Tuning Nb5C2N3 (R-3m) to a set density through the pressure

Question: at which pressure does the density of Nb5C2N3 (R-3m) reach 8.07 g/cm³, within 0.01 g/cm³? Calculations with SevenNet-l3i5 in SevenNet answer it. Runs are available only at 0, 2, 4 and 8 GPa.

Starting at 0 GPa gives 7.85 g/cm³. The value is too low, and pressure raises the density. So 4 GPa comes next. It gives 7.96 g/cm³. A straight line through the two latest runs meets the target at about 8.0 GPa. At 8 GPa, the nearest setting, the run gives 8.07 g/cm³. This is within the tolerance. The search ends.